The question is at which pressure the minimum optical phonon frequency of BaMoO3 (cubic perovskite) reaches 176 cm⁻¹, within 2 cm⁻¹. Calculations with PET-MAD-S 1.6 in UPET answer it. The available runs are limited to 0, 5, 10, 15 and 20 GPa.

The first run, at 0 GPa, gives 145 cm⁻¹. The opening run used the extreme setting at one end. Its result was too low. So the search moves inward to 5 GPa. This gives 154 cm⁻¹. By a linear estimate from the last two runs, the target lies at about 17.2 GPa. The next run is at 15 GPa, the closest setting. It gives 170 cm⁻¹. A straight line through the last two runs reaches the target at about 18.8 GPa. The nearest setting available is 20 GPa. It gives 177 cm⁻¹. That is within the tolerance, so no further run is needed.

For reference, the runs are listed below in the order in which they were made.

\begin{tabular}{lr}
\hline
pressure (GPa) & min. optical phonon at Γ (cm⁻¹) \\
\hline
0 & 145 \\
5 & 154 \\
15 & 170 \\
20 & 177 \\
\hline
\end{tabular}